Search over share of Al replaced by Ga for a chosen volume per atom of Al3InO6 (R3)

The question for this entry: at which share of Al replaced by Ga does the volume per atom of Al3InO6 (R3) reach 9.7 Å³, within 0.1 Å³? We answer it with SevenNet-l3i5 calculations in SevenNet 0.13.0. Runs are possible only at 0, 33.3, 66.7 and 100 %.

We start at 100 % and get 10.8 Å³. With the first run at an end of the range and its value too high, there is just one side left to search. Next in line is 66.7 %, giving 10.5 Å³. We moved in the right direction, just not far enough. The next run is at 33.3 %, further on, and gives 10.1 Å³. Since the last step fell short, the next setting is 0 %, beyond it. It yields 9.7 Å³. That meets the target of 9.7 Å³ within the tolerance, so no further runs are needed.

All runs from the steps above are gathered here in order of execution.

```
share replaced (%)	volume per atom (Å³)
100	10.8
66.7	10.5
33.3	10.1
0	9.7
```